Finding the share of Si replaced by Ge at which Si3SnO8 (C2) reaches a given lattice parameter c

The task is to find the share of Si replaced by Ge for which the lattice parameter c of Si3SnO8 (C2) equals 7.34 Å, allowing 0.01 Å. Runs are done with r2SCAN in the unnamed plane-wave code. Possible settings for the runs: 0, 33.3, 66.7 and 100 % only.

Run 1, at 33.3 %, gives 7.24 Å. The value is too low, but a single run gives no direction. Tried 0 % next and got 7.16 Å. From a linear estimate the target lies at about 75 %. The run at 66.7 %, as near as is available, gives 7.34 Å. Inside the tolerance, so search finished. Total: three runs.

For reference, the full list of runs, in the sequence they were done:

```
share replaced (%)	c (Å)
33.3	7.24
0	7.16
66.7	7.34
```